Calculations with the unnamed code at the PBE+D3(BJ) level are employed to determine the share of W replaced by Nb at which the volume per atom of W4Te3S5 (Cm) equals 20.904 Å³ within 0.060 Å³. In practice this question can only be addressed at 0, 25, 50, 75 and 100 %, since these are the only settings at which runs are possible.

Starting at 100 %, one obtains 21.229 Å³. A value that is too high at the very end of the range leaves only the settings on one side to be tried, and the search accordingly moved to 75 %, where the result was 20.867 Å³. The result is therefore close enough to the target, and the search concluded after two runs. Exactly 20.904 Å³ would, by interpolation between the runs, be attained near 77.6 %.